Among 17 crystals that contain lead, I want the one whose formation energy comes to −0.813 eV/atom within 0.100 eV/atom. The formation energy is calculated with PBEsol in CP2K 2026.2, candidate by candidate. The mean atomic mass of each candidate, known before the search:

| candidate | structure | mean atomic mass (u) |
|---|---|---|
| NbGaPb2O6 | P4/mmm | 67.3 |
| Ca3La3CdPb | R-3m | 107.1 |
| NbSnPb2O6 | I4/m | 72.2 |
| PbTiO3 | P4mm | 60.6 |
| RuPbO4 | Cmmm | 62.0 |
| CaNb2PbO6 | Amm2 | 52.9 |
| Si2SnPbC2 | P3m1 | 67.7 |
| SrTi2PbO6 | I-42m | 48.7 |
| Pd3PbS4 | Pmmm | 81.8 |
| SnPbSeS | R3m | 109.2 |
| Pb4Te3Se | Pmmm | 161.3 |
| ZrSnPb2O6 | P4mm | 72.0 |
| ScTaPb2O6 | Pmm2 | 73.6 |
| SiGe2Pb | P3m1 | 95.1 |
| SnPb4Se5 | I4/mmm | 134.2 |
| Sn2Pb3Se5 | C2/m | 125.4 |
| SnPbO3 | P4mm | 74.8 |

Among crystals that contain lead, a higher mean atomic mass has mostly gone with a higher formation energy in earlier results, so I let the mean atomic mass guide my choice.

First candidate: SrTi2PbO6. Its formation energy comes out as −2.825 eV/atom.

The result is too low. Next is SnPbSeS, with a mean atomic mass of 109.2 u, which is higher. It gives −0.523 eV/atom.

Drawing a straight line through the last two points, I expect the target near a mean atomic mass of 101.6 u. I take Ca3La3CdPb (107.1 u) and get −0.210 eV/atom.

Ca3La3CdPb does not follow the guide: its result is further off. So mean atomic mass is not the only thing that matters, and I continue. Since the value is too high, I pick SiGe2Pb, whose mean atomic mass is lower at 95.1 u. Result: 0.281 eV/atom.

Against the rule of thumb, SiGe2Pb takes me further from the target. The mean atomic mass alone does not decide it, and I go on. Since the value is too high, I pick RuPbO4, whose mean atomic mass is lower at 62.0 u. Result: −0.815 eV/atom.

That is the one. I stop here.